For a set of 14 crystals of space group P4/mmm, a candidate with an elastic constant C11 of 193.2 GPa, within 10.0 GPa, was sought. The calculations were performed with VASP 6.6.1 and PBEsol, one candidate at a time. Earlier calculations provide the volume per atom for every candidate. These values are given below.

| candidate | volume per atom (Å³) |
|---|---|
| In2AgN | 23.9 |
| CdSnO2 | 14.5 |
| Mg5ZnS6 | 17.1 |
| Ga2NiPt | 13.3 |
| Ti2NbAl5 | 15.7 |
| NiRuSi2 | 11.7 |
| HfTiCO | 10.7 |
| HfCrC2 | 10.5 |
| Sc2AlBN4 | 9.6 |
| FePbO2 | 13.7 |
| VPt | 13.8 |
| NbAlC2 | 10.4 |
| CuPd2Sn | 15.1 |
| Al2Cu | 15.9 |

Among crystals of space group P4/mmm, a larger volume per atom has been found in earlier results to go mostly with a lower elastic constant C11, and the selection was guided accordingly. Initially, NiRuSi2 was calculated, and its elastic constant C11 was found to be 352.9 GPa. A crystal with a larger volume per atom was required, since the result was too high. For CuPd2Sn, with 15.1 Å³, the calculation yielded 214.3 GPa. A straight line through the last two results put the target at a volume per atom of about 15.6 Å³. Of the candidates left, Ti2NbAl5 came nearest, at 15.7 Å³, and gave 194.5 GPa. This crystal matches the target of 193.2 GPa within the tolerance and was accordingly taken as the result of the search.